It was to be determined at which pressure the change in volume per atom of Co2PdRuSi8 (Pmmm) comes to −8.5 % within 0.3 %. Calculations were performed with UPET at the PET-OMat-S level. Calculations can be performed only at the following settings: 4, 8, 12 and 16 GPa.

Initially, 12 GPa was used, and −6.6 % was obtained. With the value above the target and only one run available, a second point was required. At 8 GPa, −4.7 % was obtained.

Drawing a straight line through the last two points yields about 16.0 GPa for the target. The next run was therefore performed at 16 GPa, giving −8.3 %. The tolerance is met, and the search is concluded with three runs in total.